Runs with PBEsol in SIESTA determine at which pressure the lattice parameter a of LiScF4 (R-3m) equals 3.61 Å, within 0.01 Å. For this question, the workflow performs runs at 0, 2.5, 5 and 7.5 GPa and at no intermediate setting.

Starting at 0 GPa, the calculation gives 3.68 Å. Because pressure usually shortens the lattice parameters, a result that is too high points to 2.5 GPa as the next setting. That run gives 3.65 Å.

A linear estimate from the last two runs puts the target near 5.8 GPa. We run at 5 GPa, the closest available setting, and obtain 3.63 Å. The last two runs, joined by a straight line, point to roughly 7.5 GPa. At 7.5 GPa, the nearest available setting, the result is 3.61 Å. The target of 3.61 Å is met within the tolerance, so no further run is needed.

The table below lists all runs described above in the order in which they were made.

```
pressure (GPa)  a (Å)
0                3.68
2.5              3.65
5                3.63
7.5              3.61
```